For TeSe5 (P1), the share of Se replaced by Br is varied until the lattice parameter a equals 4.28 Å within 0.01 Å. Each run is a PBEsol calculation in GPAW 26.7.0. Calculations can be carried out for 0, 4, 10 and 20 % only, and at no other setting.

Starting at 4 %, the calculation gives 4.09 Å.

The value is too low, and the direction of change is not yet known. A second run at 10 % gives 4.13 Å.

The result moved toward the target but did not reach it, so the search continues to 20 %, which gives 4.28 Å.

This is within tolerance of the target, and the search ends.